This section asks what share of N replaced by C brings the volume per atom of ZrN (rock salt) to 12.38 Å³. A tolerance of 0.05 Å³ applies, and the calculations use PBEsol in VASP. Runs can be carried out at 0, 25, 50, 75 and 100 %, and at no other setting.

A first run at 50 % gives 12.27 Å³. This value is too low. One run does not show which way to move, so a second run is made at 0 %. It gives 11.81 Å³.

The direction of the last step was wrong. The search turns to 75 %, which yields 12.51 Å³. Between 50 % and 75 % there is no further setting to try. The target of 12.38 Å³ lies between their results, yet both miss the tolerance. The nearer result, 12.27 Å³, belongs to 50 %. A linear estimate puts the crossing at about 61 %.